## Locating the biaxial strain in the (110) plane that yields a desired density for SiO2 (I-4)

For SiO2 (I-4), we vary the biaxial strain in the (110) plane until the density matches 2.006 g/cm³ to within 0.006 g/cm³, calculated with PBE in VASP 6.6.1. The accessible settings are restricted to -1.5, -0.75, 0, +0.75 and +1.5 %.

A first calculation at -1.5 % returns 2.063 g/cm³.

0 % is chosen next because the value is too high and stretching a crystal usually lowers its density. This run gives 2.006 g/cm³.

The search is complete after two runs, since this value matches the target within the tolerance.